This section looks among 11 crystals of space group Fm-3m for one whose maximum zone-centre phonon frequency without LO shift lies within 20.00 cm⁻¹ of 138.17 cm⁻¹. Each candidate was calculated in turn with PBEsol in VASP.

The following table gives the known mean atomic mass for every candidate.

| candidate | mean atomic mass (u) |
|---|---|
| CaSiF6 | 22.77 |
| Sr2NbGaO6 | 43.39 |
| Cs2AgSbCl6 | 70.81 |
| Sr2NbInO6 | 47.90 |
| Cs2NaFeF6 | 45.86 |
| Rb2PtCl6 | 64.30 |
| Ni6Cu2C | 54.58 |
| Ca2NiWO6 | 41.87 |
| RbNa2BiI6 | 110.18 |
| Sr2NbAlO6 | 39.11 |
| Tl2PtCl6 | 90.73 |

Earlier results for crystals of space group Fm-3m show that those with a higher mean atomic mass mostly have a lower maximum zone-centre phonon frequency without LO shift, and I used this to guide the choice.

I began with Sr2NbInO6, which gave 847.11 cm⁻¹.

To bring the value down, I chose RbNa2BiI6, whose mean atomic mass is higher at 110.18 u. Its result was 127.99 cm⁻¹.

This crystal is the one that was sought, and the search ended after two runs.